The question was which of 11 crystals that contain gallium had a minimum direct gap of 1.607 eV, within 0.100 eV. We calculated the minimum direct gap one candidate at a time, with HSE06@PBE in GPAW 26.7.0. All the crystal structures had been relaxed beforehand with PBE, and those were the structures the calculations used.

This was the mean atomic mass we already knew for each candidate:

| candidate | mean atomic mass (u) |
|---|---|
| Al3Ga5N8 (P3m1) | 33.9 |
| Ga3InAsP3 (Cm) | 61.5 |
| AlGaSbAs (P3m1) | 73.3 |
| Al2GaP2N (I-4m2) | 33.3 |
| YAlGaN3 (P2_1) | 37.9 |
| AlGaO3 (Cm) | 28.9 |
| Li3Al2GaO6 (P31m) | 20.0 |
| Zn2GaInO5 (P6_3/mmc) | 43.9 |
| BeGa2O4 (P2_1/m) | 30.4 |
| YGaAs2 (P3m1) | 77.1 |
| GaBP2 (R3m) | 35.6 |

Among crystals that contain gallium, earlier results showed a higher mean atomic mass mostly going with a smaller minimum direct gap, and that guided which candidate we picked. The search began with Al2GaP2N, at 1.148 eV. Since the result was below the target, we moved to a lower mean atomic mass and took AlGaO3 (28.9 u), which gave 4.866 eV. It was too high, so we went for a crystal with a higher mean atomic mass. That was BeGa2O4, at 30.4 u, and it came out at 4.549 eV. So this is where the search ended. From the results so far and the rule we followed, the crystal we wanted should have had a mean atomic mass between 30.4 u and 33.3 u, but none of the untried candidates fell in that range. The closest we got was Al2GaP2N, at 1.148 eV, and that was after three runs.